Which pressure brings the lattice parameter b of Zr2TiVSi4 (Pmm2) to 7.1569 Å, within 0.0090 Å? Calculations with PBEsol, carried out in VASP 6.6.1, settle this. The settings open to calculation are 0, 3, 6, 9 and 12 GPa.

A first calculation at 0 GPa gives 7.3418 Å.

The value so far is too high. It is known that pressure usually shortens the lattice parameters. The next setting is therefore 3 GPa, on the side this points to. It gives 7.2887 Å.

The last step went the right way but not far enough. The next run, further on at 6 GPa, gives 7.2427 Å.

By a linear estimate, the target lies at about 11.6 GPa. The closest setting we can use is 12 GPa, which gives 7.1615 Å.

The result falls within the tolerance around the target. The search is complete after four runs.